Finding the share of As replaced by P that gives ZnAlAsS (R3m) a chosen Young's modulus

For ZnAlAsS (R3m), I searched for the share of As replaced by P that gives a Young's modulus of 99.6 GPa within 0.7 GPa, using calculations with PET-OMat-S in UPET. The settings available to me were 0, 33.3, 66.7 and 100 %, and no others.

For a starting point I chose 0 %. This gave 90.8 GPa.

Since I had started at one end of the range and the result was too low, I could only move in one direction. I chose 66.7 % next, and it gave 99.4 GPa.

Because this result is within the tolerance of the target, I did not need any further runs.